### Finding a crystal with a given band gap among crystals that contain calcium

The question here is which of 16 crystals that contain calcium has a band gap of 3.433 eV, within 0.200 eV. The band gap is calculated with HSE06 in VASP 6.6.1, one candidate at a time. Before these calculations, all structures had been relaxed with PBEsol.

The table below gives the mean atomic mass of every candidate, which is known beforehand.

```
candidate            mean atomic mass (u)
Ca3ZnO4 (Pm-3m)                      31.2
CaHfSnPbO6 (F-43m)                   64.0
CaZnSbF (P4/nmm)                     61.6
CaZrCu2S4 (Pc)                       48.3
Sr2CaMoO6 (Fm-3m)                    40.7
Ca2ZrTiO6 (Amm2)                     31.5
SrCaHfTiO6 (Pmm2)                    45.0
CaAuAs (P6_3mc)                     104.0
Ba2CaPbO (P4/mmm)                   107.6
Ca2ZrTiO6 (P4/mmm)                   31.5
CaO (rock salt)                      28.0
SrCaTi2O6 (Amm2)                     31.9
Ca3ZrHf2O9 (P4/mmm)                  47.5
CaZrTiPbO6 (Aem2)                    48.2
RbCaHfNbO6 (F-43m)                   49.3
CaCuBi (Pnma)                       104.2
```

For crystals that contain calcium, earlier results suggest that a higher mean atomic mass usually comes with a smaller band gap, and the search follows this.

1. First we calculate CaO, which gives 5.318 eV.
2. The value is too high, which points to a higher mean atomic mass. The next choice, CaZnSbF at 61.6 u, yields 1.029 eV.
3. From a linear estimate based on the last two results, the target should lie at a mean atomic mass of roughly 42.8 u. We take Sr2CaMoO6, whose mean atomic mass of 40.7 u is nearest, and get 3.422 eV.

So this is the crystal that was looked for, and no further candidates need to be checked.